Selecting among crystals of space group Pmn2_1 that contain nitrogen by mean nearest-neighbour distance

For 14 crystals of space group Pmn2_1 that contain nitrogen, the mean nearest-neighbour distance is calculated with r2SCAN in the unnamed code, candidate by candidate, until one reaches 2.18 Å within 0.02 Å. The known mean atomic mass of the candidates is as follows.

```
candidate  mean atomic mass (u)
Ga2PN                        46
ScInN2                       47
Al2PN                        25
ZrTiN                        51
W3MoN4                       88
GaAlN2                       31
InAlN2                       42
B2PN                         17
GaInN2                       53
In2PN                        69
HfTiN                        80
SiCN2                        17
Hf3MoN4                      86
TiWN                         82
```

Earlier results for crystals of space group Pmn2_1 that contain nitrogen show that those with a higher mean atomic mass mostly have a larger mean nearest-neighbour distance. The search uses this to choose the next candidate. The first candidate is ScInN2, with a mean nearest-neighbour distance of 2.11 Å. Since the value is below the target, a crystal with a higher mean atomic mass is chosen next. This is GaInN2, at 53 u, and it gives 1.99 Å. The result for GaInN2 moved away from the target, against the rule of thumb, so mean atomic mass is not all that counts. The search continues. With the value too low, TiWN follows, with a higher mean atomic mass of 82 u. It yields 2.07 Å. Too low. The next candidate, W3MoN4, has a higher mean atomic mass of 88 u and gives 2.17 Å. The result is close enough to the target, and the search stops at this crystal.